# Which of the crystals that contain carbon has the volume per atom we need

My goal was to find, among 16 crystals that contain carbon, one whose volume per atom comes to 10.6 Å³ within 0.1 Å³. I ran PW91 calculations in Quantum ESPRESSO 7.5 for one candidate at a time. Here are the candidates with their mean atomic mass, which I had beforehand:

```
candidate    structure  mean atomic mass (u)
ZrTaC2          P4/mmm                    74
NbC          NiAs type                    52
TiC          rock salt                    30
ZrHfCN          P4/mmm                    74
HfTaCN          P4/mmm                    96
Zr4C3N           Pm-3m                    52
SiC        zinc blende                    20
ZrTiC2          P4/mmm                    41
ZrVC2           P4/mmm                    42
SiC          rock salt                    20
HfC          rock salt                    95
ZrWC2            P-6m2                    75
HfNb2CN2         P-3m1                    67
TiWC               R3m                    81
Ta2VC3            Immm                    75
TaNbC2           P-6m2                    74
```

I chose with one rule in mind: for crystals that contain carbon, earlier results show the mean atomic mass and the volume per atom mostly rise together, so a higher mean atomic mass points to a larger volume per atom. I began with Zr4C3N and found a volume per atom of 12.8 Å³. Too high. Next I took SiC (zinc blende), whose mean atomic mass is lower (20 u), and got 10.5 Å³. That makes this the crystal I was after, matching 10.6 Å³ closely enough.